Search among 9 copper-doped crystals for a change in volume per atom of 0.20 % within 0.05 %, calculating one candidate at a time with EAM in LAMMPS.

The distance to the site's neighbours of each candidate is known from earlier calculations.

| candidate | crystal structure | defect | mean distance to neighbours (Å) |
|---|---|---|---|
| Ti3Ni4 | R-3 | Cu-doped, cell of 28 atoms | 2.7400 |
| Pd2Pt | P-3m1 | Cu-doped, cell of 27 atoms | 2.7218 |
| AuPt3 | Cu3Au type | Cu-doped, cell of 32 atoms | 2.7412 |
| Ta2Al5Ag | P4/mmm | Cu-doped, cell of 32 atoms | 2.8223 |
| Fe3Pt | Cu3Au type | Cu-doped, cell of 32 atoms | 2.5514 |
| FePd3 | Cu3Au type | Cu-doped, cell of 32 atoms | 2.6855 |
| Fe3Co2Ni | P4/mmm | Cu-doped, cell of 24 atoms | 2.4801 |
| AuPt | WC type | Cu-doped, cell of 36 atoms | 2.7870 |
| Co | fcc | Cu-doped, cell of 27 atoms | 2.5184 |

Among copper-doped crystals, a larger distance to the site's neighbours has mostly gone with a smaller change in volume per atom in earlier results. The choice follows this. The first candidate, Cu-doped Pd2Pt, gives -0.88 %. That is too low, so the next candidate has a smaller distance to the site's neighbours: Cu-doped Co, with 2.5184 Å. It gives 0.17 %. That meets the target. The search ends with this crystal after two runs.